## The maximum lasting d-shell moment of crystals of space group P4/mmm: locating a chosen value

Which of 13 crystals of space group P4/mmm has a maximum lasting d-shell moment of 4.0 μB, within 0.2 μB? The maximum lasting d-shell moment is calculated with PBEsol+DMFT in w2dynamics 1.1.5 on the bands of Quantum ESPRESSO 7.5 for one candidate at a time. All structures had first been relaxed with r2SCAN. The DMFT results are for the paramagnetic state at 600 K. Values of the maximum instantaneous d-shell moment for all candidates are available from earlier calculations and appear below.

| candidate | max. instantaneous moment of a d shell (μB) |
|---|---|
| NiPt3Si4Ge4 | 0.976 |
| CoPt | 1.851 |
| CoW | 1.469 |
| SrCuO2 | 0.753 |
| MnIr | 3.344 |
| TaNbB2 | 1.636 |
| NbRh | 1.728 |
| Sr2TaFeO6 | 4.637 |
| CaCuO2 | 0.789 |
| Ti2Pb2O5 | 1.240 |
| BaYFe2O5 | 4.181 |
| InNi2Au | 0.976 |
| MgCuO2 | 0.959 |

Since earlier results for crystals of space group P4/mmm show a larger maximum instantaneous d-shell moment mostly going with a larger maximum lasting d-shell moment, the candidates are chosen accordingly. The search starts with SrCuO2, which gives 0.2 μB. The value falls short, so the choice falls on a larger maximum instantaneous d-shell moment: MnIr (3.344 μB) yields 3.0 μB. On a straight line through the two latest results, the target lies near a maximum instantaneous d-shell moment of 4.269 μB. Among the remaining candidates, BaYFe2O5 (4.181 μB) is closest and yields 4.1 μB. Since this is within the tolerance of the target value, this crystal is the one that was looked for, found after three runs.